**A wanted lattice parameter a for Si (I4/mmm) by adjusting the share of Si replaced by Ge**

The aim is the share of Si replaced by Ge at which Si (I4/mmm) has a lattice parameter a of 6.6513 Å, to within 0.0200 Å. Calculations use PBEsol in GPAW 26.7.0. The choice is limited to 0, 37.5, 62.5, 87.5 and 100 %, since calculations are possible at these settings and at no others.

Starting at 100 %, the result is 6.9634 Å. The opening run, at the extreme setting, gave a value above the target. That leaves settings on a single side, and 62.5 % came next, with a result of 6.8383 Å. A straight line through the last two runs reaches the target at about 6 %. The nearest available setting, 0 %, gives 6.6524 Å. That result is within the tolerance, and the search stops after three runs.